# Finding a crystal with a given volume per atom among crystals of space group Pmmm

The target is a volume per atom of 16.275 Å³, with a tolerance of 0.400 Å³. There are 12 crystals of space group Pmmm to choose from. We calculate them one at a time, with MACE-MPA-0 in MACE. Each candidate has a known mean atomic mass. The following table lists them.

| candidate | mean atomic mass (u) |
|---|---|
| MgSnS2 | 51.8 |
| Fe2Ni4PdPt | 81.0 |
| Hf2TiGeO8 | 50.5 |
| ZrHfTiNbO8 | 44.9 |
| Ti2TaAl3 | 59.6 |
| HfSiGe2O8 | 40.0 |
| Sr2MnGaO5F | 39.9 |
| SrCaAsH | 50.9 |
| NaZnHBr2 | 49.8 |
| Zr2SiGeO8 | 34.3 |
| Ta2SiGe | 115.7 |
| W3MoO12 | 52.5 |

Here is a useful pattern from earlier results. Among crystals of space group Pmmm, the volume per atom is mostly larger when the mean atomic mass is higher. This guides the search.

Let us begin with Hf2TiGeO8. Its volume per atom is 11.476 Å³. The value lies below the target. The next candidate should have a higher mean atomic mass. Fe2Ni4PdPt has 81.0 u, and it gives 12.491 Å³. This result is too low. So we pick a crystal with a higher mean atomic mass. We choose Ta2SiGe, whose mean atomic mass is 115.7 u. It gives 16.339 Å³. This is the crystal we were looking for. The search stops here.